We search 11 crystals of space group P-31m for a formation energy of -0.394 eV/atom, within 0.060 eV/atom, running PBEsol in GPAW 26.7.0 on a single candidate at each step. For each candidate, earlier calculations supply the volume per atom, shown in the table that follows.

| candidate | volume per atom (Å³) |
|---|---|
| MgPbSb4O12 | 13.085 |
| Zr6C5N | 12.516 |
| MgW2O6 | 11.106 |
| CaPbSb4O12 | 13.954 |
| Zr10AlCd6Sn | 20.971 |
| V2N | 10.273 |
| Nb6AsC5 | 12.013 |
| SrPbSb4O12 | 14.522 |
| Zr10ZnCdPb6 | 21.619 |
| CaAs2O6 | 11.630 |
| Zr10AlSi6Sn | 18.413 |

Earlier results for crystals of space group P-31m show that those with a larger volume per atom mostly have a higher formation energy. This guides the choice of the next candidate. First, we calculate V2N and obtain -1.081 eV/atom. Too low, so we turn to CaPbSb4O12, whose volume per atom of 13.954 Å³ is larger. It gives -1.724 eV/atom. Contrary to the rule of thumb, CaPbSb4O12 lands further from the target, which shows that the volume per atom is not the only factor. We continue. Since the value is too low, the next choice is Zr10ZnCdPb6, with a larger volume per atom of 21.619 Å³. The calculation returns -0.395 eV/atom. This crystal matches the target of -0.394 eV/atom, so no further candidate is needed.